## Screening films with (110) faces that contain boron for a target surface energy

Task: find which of 9 films with (110) faces that contain boron has a surface energy of 2.33 J/m², within 0.03 J/m². Surface energy calculated one candidate at a time with MACE-MPA-0 in MACE 0.3.16.

Known values of mean nearest-neighbour distance from previous calculations, per candidate:

```
candidate       crystal structure    film  mean nearest-neighbour distance (Å)
FeCoNi2B2(110)               Fmm2   3.6 Å                               1.9731
ScBN2(110)                   C2/m   7.8 Å                               1.5882
MnFeB8(110)                  P2/m  10.0 Å                               1.7554
FeNiB(110)                   Fmmm   3.6 Å                               2.0025
VMnB8(110)                   P2/m   4.9 Å                               1.7503
CrB(110)                 I4_1/amd   6.1 Å                               1.9233
AlRe2B2(110)                 Cmmm   5.9 Å                               2.0385
BC2N(110)                  P222_1  12.8 Å                               1.4870
FeCoB(110)                   Fmmm   3.6 Å                               2.0049
```

For films with (110) faces that contain boron, earlier results give a trend: where the mean nearest-neighbour distance is larger, the surface energy is mostly higher. The choice of candidates follows this.

1. First candidate: FeNiB(110). Surface energy: 2.37 J/m².
2. Too high, so the search moves to a smaller mean nearest-neighbour distance. FeCoNi2B2(110), with 1.9731 Å, gives 2.33 J/m².

This is the crystal sought. Search closed.